The task is to find which of 10 crystals of space group Pm has a lattice parameter b of 3.334 Å, within 0.040 Å. The lattice parameter b is calculated for one candidate at a time with MACE-MPA-0+D3(BJ) in MACE.

Known values of the mean atomic mass for all candidates are given in the following table.

<table>
<tr><th>candidate</th><th>mean atomic mass (u)</th></tr>
<tr><td>Si3Ge3N8</td><td>29.59</td></tr>
<tr><td>Ga2In2Sb3As</td><td>101.16</td></tr>
<tr><td>Mg2ZnCdO4</td><td>36.30</td></tr>
<tr><td>Bi4Sb4TeSe5S6</td><td>101.89</td></tr>
<tr><td>Ga4Te2SeS</td><td>80.64</td></tr>
<tr><td>Bi2Sb6Te6Se5S</td><td>117.05</td></tr>
<tr><td>HfPtSe2S2</td><td>99.27</td></tr>
<tr><td>Zn5Hg3O8</td><td>66.04</td></tr>
<tr><td>W4SeS7</td><td>86.56</td></tr>
<tr><td>GeSnSe2S2</td><td>68.90</td></tr>
</table>

In earlier results for crystals of space group Pm, mean atomic mass and lattice parameter b mostly increase together. Candidates are chosen accordingly.

The first candidate is Bi4Sb4TeSe5S6. Its lattice parameter b comes out as 4.039 Å. Above target. Next is Zn5Hg3O8, with a lower mean atomic mass (66.04 u). Result: 3.332 Å. The result matches the target, which identifies this crystal as the one sought and ends the search.